# A target shear modulus among crystals that contain gallium

Which of 10 crystals that contain gallium has a shear modulus of 14 GPa, within 2 GPa? Candidates are calculated one at a time, using PET-OMat-S+D3(BJ) in UPET 0.3.1. Earlier calculations give the mean nearest-neighbour distance of each candidate:

```
candidate      structure  mean nearest-neighbour distance (Å)
GaInSe2             C2/m                               2.5826
Al2GaIn3Se3S3         Cm                               2.4886
Ga7InTe3Se5         P3m1                               2.5333
Al5GaIn6Se6S6       P31m                               2.4914
GaTlSeS            P-6m2                               2.5532
GaB3PN3             Pmm2                               1.5537
AlGaIn3Sb5            Cm                               2.7108
AlGa4As5             I-4                               2.4571
AlGa3In2N6            Cm                               1.9671
Al2GaInSb2As2         Pm                               2.5541
```

Among crystals that contain gallium, a larger mean nearest-neighbour distance mostly goes with a lower shear modulus. Earlier results show this. The choice of candidate follows it.

The search starts with Ga7InTe3Se5. The result is 17 GPa. That is too high. The next candidate has a larger mean nearest-neighbour distance: GaInSe2, at 2.5826 Å. It gives 15 GPa. This is the crystal sought. The search ends after two runs.